## Looking for a target density of states near the Fermi level among crystals of space group P2/m that contain gold

Take 8 crystals of space group P2/m that contain gold. We're looking for a density of states near the Fermi level of 0.32 states/eV per atom, to within 0.01 states/eV per atom. We compute one candidate at a time, with PBE in Quantum ESPRESSO.

The table lists the mean atomic mass for each candidate. We have those numbers already.

| candidate | mean atomic mass (u) |
|---|---|
| LiAu | 101.95 |
| LaAlAu3Si | 130.81 |
| LaAlGaAu3 | 137.75 |
| LaAlInAu3 | 145.27 |
| CuAuSnBi | 147.05 |
| AgAuB4C4 | 39.61 |
| Au2PdPt | 173.86 |
| LaAlAu3Ge | 138.24 |

In crystals of space group P2/m that contain gold, earlier results link the two. A higher mean atomic mass mostly means a higher density of states near the Fermi level. We let that steer the choice.

Start with AgAuB4C4. It comes out at 0.25 states/eV per atom. That's below the target. We go for a higher mean atomic mass: LiAu, with 101.95 u. Result: 0.28 states/eV per atom. Below target. Next is LaAlAu3Si, whose mean atomic mass is higher, at 130.81 u. We get 0.37 states/eV per atom. So the search ends without a match. From what we have seen, and from the rule we used, the right crystal would have its mean atomic mass between 101.95 u and 130.81 u. No remaining candidate has that. The closest was LiAu, with 0.28 states/eV per atom.